## Target minimum direct gap of YInN2 (P2_1/m) and the corresponding biaxial strain in the (010) plane

The question is at which biaxial strain in the (010) plane the minimum direct gap of YInN2 (P2_1/m) comes to 1.44 eV, within 0.03 eV. It was answered by calculations with HSE06@PBE using GPAW 26.7.0. The geometries were taken from an earlier relaxation with r2SCAN. Only the values -1.5, 0, +1.5 and +3 % can be sampled in the calculations.

A first run was made at 0 % and gave 1.67 eV. As the value was too high and the direction of change was not yet known, a second run was made at +1.5 %. It gave 1.44 eV. The target of 1.44 eV was thus met within the tolerance, and no further runs were made.